This search determines the pressure that gives V2RuMo (Heusler) a volume per atom of 13.520 Å³ within 0.010 Å³. Each run is a PBEsol calculation in VASP. Results can be obtained for 0, 1.5, 3, 4.5 and 6 GPa, and for no setting in between or beyond.

Starting at 6 GPa, the result is 13.225 Å³. The next run uses 4.5 GPa and gives 13.294 Å³. It was chosen because the value so far is too low and pressure lowers the volume per atom. A straight line through the last two runs reaches the target at about −0.4 GPa. The nearest available setting is 0 GPa, which gives 13.515 Å³. This is within the tolerance, and the search ends here.